**Finding the biaxial strain in the (001) plane that gives Li2ZrO3 (C2/c) the wanted mean nearest-neighbour distance**

Using MACE-MPA-0 in MACE, we search for the biaxial strain in the (001) plane that gives Li2ZrO3 (C2/c) a mean nearest-neighbour distance of 2.1045 Å, within 0.0006 Å. Calculations were possible only at -1, -0.5, 0, +0.5 and +1 %.

We start at 0 %, which gives 2.1076 Å.
The value so far is too high. Since stretching a crystal usually moves its atoms apart, the next setting should lie on the side that corrects this, so we try -1 %, which gives 2.1013 Å.
From the last two runs, a linear estimate gives about -0.49 %. We take the nearest available setting, -0.5 %, and obtain 2.1044 Å.
That is close enough to the target of 2.1045 Å, and the search stops after three runs.